Finding the biaxial strain in the (100) plane that gives MnAu (C2/m) a chosen density

We want to know at which biaxial strain in the (100) plane the density of MnAu (C2/m) comes to 13.58 g/cm³, allowing a deviation of 0.01 g/cm³. Calculations with PBEsol in GPAW give the answer. You may choose only among -1.5, -1, -0.5 and 0 %, since no other settings can be run.

A first calculation at 0 % yields 13.40 g/cm³. To correct a value that is too low, we use the fact that stretching a crystal usually lowers its density. This leads to -1 %, and the run gives 13.58 g/cm³. That is close enough to 13.58 g/cm³, and no further runs are needed.